At what strain along [0001] under uniaxial stress does the minimum direct gap of Ge3N4 (P6_3/m) come to 3.21 eV, within 0.01 eV? This is settled by calculations with HSE06@PBE in GPAW. The calculations start from structures relaxed earlier with PBE. No settings other than 0, +0.8, +1.6 and +2.4 % were accessible to the calculations.

The search starts at 0 %, which gives 3.31 eV. The first run, at the extreme end of the available settings, gives a value above the target, so only the settings on one side remain. The next is +1.6 %, which gives 3.24 eV. By a linear estimate from the last two runs, the target lies at about +2.29 %. The nearest setting, +2.4 %, yields 3.19 eV. Neither +1.6 % nor +2.4 %, adjacent among the available settings, gives a result within the tolerance, although the target of 3.21 eV lies between them. The better of the two is +2.4 %, with 3.19 eV. A straight line through both results meets the target at roughly +2.08 %.